### In search of the right pressure: the lattice parameter a of B2SbP (P-4m2)

At which pressure does the lattice parameter a of B2SbP (P-4m2) reach 3.4058 Å, within 0.0030 Å? Calculations with rSCAN in GPAW are used to answer this question. Calculations are available only at the following settings: 0, 2, 4, 6 and 8 GPa.

An initial run is made at 2 GPa, and it gives 3.4220 Å. It is well established that pressure usually shortens the lattice parameters. As the current result was too high, the setting 6 GPa was the sensible next choice, and it returned 3.3904 Å. A straight line through the previous two results meets the target at approximately 4.1 GPa. Running at the nearest available setting, 4 GPa, gives 3.4056 Å. The value is acceptably close to 3.4058 Å, and no further runs are required.